Using UPET with PET-OMat-S, we search for the biaxial strain in the (0001) plane that brings the mean nearest-neighbour distance of Ga4InSb4As (R3m) to 2.6478 Å within 0.0020 Å. The accessible settings are restricted to -2, -1, 0, +1 and +2 %.

We begin at 0 % and obtain 2.6747 Å. Because stretching a crystal usually moves its atoms apart, a value that is too high points to -1 %. It gives 2.6617 Å. The last two results, joined by a straight line, meet the target near -2.1 %. At -2 %, the closest available setting, the value is 2.6470 Å. This is within tolerance, and the search ends.